Which of 13 crystals that contain cadmium reaches a volume per atom of 24.9 Å³, within 0.9 Å³? To answer this, the volume per atom is calculated with PBE in VASP 6.6.1, one candidate after another.

The mean atomic mass of each candidate is already known and is listed in the table below.

| candidate | mean atomic mass (u) |
|---|---|
| CdS4 (Im-3m) | 48.13 |
| CdH2O2 (I4/mmm) | 29.28 |
| CdPb3Te2 (P-62m) | 164.87 |
| Zr3Cd2 (P4/mmm) | 99.70 |
| Cd2TeO (P3m1) | 92.10 |
| MgCd3O4 (Pmmm) | 53.19 |
| Be3CdSe4 (I4mm) | 56.92 |
| MgCd2SeS2 (P-6m2) | 65.37 |
| Cd3TeO2 (Pn-3m) | 82.80 |
| CdF3 (Im-3m) | 42.35 |
| MgCd3Se4 (R-3m) | 84.68 |
| Be3CdO4 (P-62c) | 25.43 |
| CdSe (NiAs type) | 95.69 |

The choice of candidates is guided by earlier results for crystals that contain cadmium, in which the volume per atom is mostly larger where the mean atomic mass is higher.

1. The first crystal calculated is Be3CdO4, which gives 10.0 Å³.
2. The result lies below the target, so the next candidate should have a higher mean atomic mass. This is MgCd3Se4, whose mean atomic mass is 84.68 u, and it yields 21.8 Å³.
3. A linear estimate from the two latest results gives a mean atomic mass of about 100.25 u for the target, and Zr3Cd2, which at 99.70 u comes nearest among the remaining crystals, gives 32.8 Å³.
4. A linear estimate based on the last two results suggests a mean atomic mass of about 88.91 u. Of the remaining crystals, Cd2TeO (92.10 u) lies nearest to this, and its result is 25.4 Å³.

The search therefore ends with this crystal, which matches the target of 24.9 Å³ after four runs.